Among 11 crystals of space group P-6, we look for one whose volume per atom comes to 10.74 Å³, with a tolerance of 0.40 Å³. We compute the volume per atom candidate by candidate, using LDA in CP2K 2026.2. We already know the mean atomic mass of all candidates, as the following table shows.

| candidate | mean atomic mass (u) |
|---|---|
| LaYH6O6 | 23.56 |
| Si4SnC7 | 26.26 |
| Ni6Si2Ge | 53.44 |
| Si3Ge3N8 | 29.59 |
| Si4GeC7 | 22.42 |
| Si4PbC7 | 33.63 |
| Ca3Ag3Bi2P | 99.20 |
| Zr3Si3P8 | 43.27 |
| Ca3Ag3As2P | 69.41 |
| V3Ga3P8 | 43.56 |
| V3Ga3N8 | 33.86 |

To choose the next candidate, I rely on earlier results for crystals of space group P-6: those with a higher mean atomic mass mostly have a larger volume per atom.

We start with LaYH6O6, whose volume per atom comes out at 8.80 Å³.

The value falls short of the target. We therefore try V3Ga3N8, which has a higher mean atomic mass of 33.86 u, and obtain 12.62 Å³.

We fit a straight line to the last two results and obtain a mean atomic mass of about 28.79 u for the target. The closest remaining candidate, Si3Ge3N8 with 29.59 u, gives 11.03 Å³.

This matches 10.74 Å³ within the tolerance, so the search ends here after three runs.